Which of the 10 sheets that contain bismuth has an electron affinity of 5.137 eV, within 0.040 eV? To answer this, candidates were calculated one after another with PBEsol+D3 in GPAW 26.7.0. All calculations were carried out on structures relaxed beforehand with PBE+D3(BJ). Prior calculations have established the band gap of all the candidates, and we summarise them as follows.

| candidate | form | band gap (eV) |
|---|---|---|
| BiSbTe2Se | turned 180°, Te over Sb | 0.5 |
| Bi2TeSe2 | 3 layers | 0.6 |
| Bi2Sb4Te9 | single layer | 0.8 |
| BiSbS3 | single layer | 1.1 |
| BiSbI6 | 3 layers | 2.1 |
| Bi2Se3 | single layer | 0.8 |
| Bi3SbTe6 | single layer | 0.9 |
| BiSbTeSe2 | turned 180°, Se over Te | 0.6 |
| BiI3 | 3 layers | 2.3 |
| InBiSe3 | 2 layers | 0.5 |

Among sheets that contain bismuth, earlier results show that a larger band gap generally goes with a smaller electron affinity. This trend guided the choice of candidates.

BiI3 was calculated first, with an electron affinity of 4.036 eV.

To raise the value, a candidate with a smaller band gap was selected. Bi3SbTe6, with 0.9 eV, gave 4.137 eV.

Since the value was too low, InBiSe3 was calculated next, its band gap of 0.5 eV being smaller. The result was 5.143 eV.

As the value lies within the tolerance, this is the crystal sought, found after three runs.